## Biaxial strain in the (001) plane as a control parameter for the density of ScAlN2 (C2/m)

The biaxial strain in the (001) plane at which the density of ScAlN2 (C2/m) reaches 4.157 g/cm³, within 0.009 g/cm³, was determined from LDA calculations performed with CP2K. Only the settings 0, +1, +2 and +3 % could be sampled in the calculations.

A first run at 0 % gave 4.334 g/cm³. The value obtained so far was too high. Since stretching a crystal usually lowers its density, the search moved to +1 %, which gave 4.275 g/cm³. From a straight line through the two most recent points, the target is expected at about +3.0 %. The run at +3 %, the nearest available setting, yielded 4.159 g/cm³. This result agrees with the target within the tolerance, so that no further runs were required.